Finding the biaxial strain in the (110) plane that gives ZrHfPb2O6 (I4mm) a chosen in-plane stress

We ask at which biaxial strain in the (110) plane the in-plane stress of ZrHfPb2O6 (I4mm) reaches -6.4 GPa, within 0.6 GPa, and answer with PBEsol calculations in VASP. We restrict the search to -2, -1, +1 and +2 %, since these are the only settings at which a run is possible.

Our first setting is -1 %. It gives -3.1 GPa. The value so far is too high. Since more stretching needs more tensile stress, we move to -2 %, which gives -6.6 GPa.

We are now within the tolerance, so no further run is needed. The search takes two runs in total. For exactly -6.4 GPa, interpolation between the runs suggests about -1.94 %.